# Target formation energy: a search among crystals that contain tin

Which of these 10 crystals that contain tin has a formation energy of -2.1925 eV/atom, to within 0.0600 eV/atom? We find out by calculating candidates one after another with PBE+D3(BJ) in VASP. The volume per atom for each candidate is already known from earlier calculations:

```
candidate   structure  volume per atom (Å³)
SiSn3Te8        P-3m1                 28.95
HfSn3Se5S3         Pm                 24.31
Sn4Te3S5           Pm                 25.68
Cu2SnP2Cl2       Fmm2                 20.58
MgSn3O4          P4mm                 17.17
ZnAl2SnO6       P-3m1                 11.32
CdSnS2            R3m                 26.87
Nb2WSnSe8        Imm2                 22.08
Pt3SnSe6S2       P2/m                 20.77
GeSn3Se8         P2/m                 24.73
```

Within crystals that contain tin, the formation energy is mostly higher when the volume per atom is larger, based on earlier results. We lean on that here.

For the first candidate, GeSn3Se8, the formation energy is -0.2996 eV/atom.

Too high. Next is ZnAl2SnO6, whose volume per atom is smaller at 11.32 Å³, and it gives -2.1571 eV/atom.

This is the crystal we were looking for, so the search stops after two runs.